Which of 8 crystals of space group P3m1 has a c-axis lattice thermal conductivity at 300 K of 14.69 W/(m K), within 0.50 W/(m K)? I calculated the c-axis lattice thermal conductivity at 300 K for one candidate at a time, using PET-OMat-S in UPET 0.3.1.

For each candidate, the Debye temperature is known from previous calculations:

| candidate | elastic Debye temperature (K) |
|---|---|
| Al3AsP2 | 474 |
| Al6SbP5 | 451 |
| Al2InAs3 | 315 |
| Al2InSb3 | 232 |
| Al2InP3 | 415 |
| Zn3Te2S | 242 |
| MgZn3Se4 | 260 |
| ZnCd5Te4Se2 | 172 |

Earlier results for crystals of space group P3m1 show that those with a higher Debye temperature mostly have a higher c-axis lattice thermal conductivity at 300 K. I used this to choose the candidates.

The first candidate is MgZn3Se4, with a c-axis lattice thermal conductivity at 300 K of 8.44 W/(m K). Since the value is too low, the next choice is Al2InAs3, whose Debye temperature is higher at 315 K. The result is 12.30 W/(m K). Too low. I moved to a higher Debye temperature with Al2InP3 (415 K), which gives 17.86 W/(m K). The search is done and did not find the crystal. Judging from the rule and the three runs made, it should have a Debye temperature between 315 K and 415 K, and none of the candidates not yet tried lies between those values. Of what was computed, Al2InAs3 came closest at 12.30 W/(m K).